At which strain along [001] under uniaxial stress does the volume per atom of PbS (rock salt) reach 27.186 Å³, within 0.030 Å³? Calculations with PET-OMat-S in UPET 0.3.1 can answer this. Runs were possible at a fixed set of settings only. These were -1.5, -0.75, 0, +0.75 and +1.5 %.

We start at −1.5 %. The result is 26.716 Å³.

It is known that stretching a crystal usually gives it more volume. With the value too low, the search turns to −0.75 %. The result there is 26.878 Å³.

A straight line through the last two runs hits the target at about +0.68 %. The nearest available setting is +0.75 %. It gives 27.205 Å³.

The value is within the tolerance. No further runs are needed.